### Finding the pressure at which LiH (rock salt) reaches a target transverse speed of sound

For LiH (rock salt), which pressure brings the transverse speed of sound to 8.038 km/s, within 0.050 km/s? We calculate it with LDA, using Quantum ESPRESSO. The settings we can actually compute are 0, 5, 10 and 20 GPa, and no others.

The first run, at 0 GPa, gives 7.454 km/s.

The first run used a setting at the end of the range. Its result was too low. Only settings on one side remain. The next run uses 5 GPa. It gives 7.807 km/s.

Drawing a line through the last two points puts the target near 8.3 GPa. We take 10 GPa, the closest option, and get 8.048 km/s.

The result matches 8.038 km/s within the tolerance, which ends the search after three runs.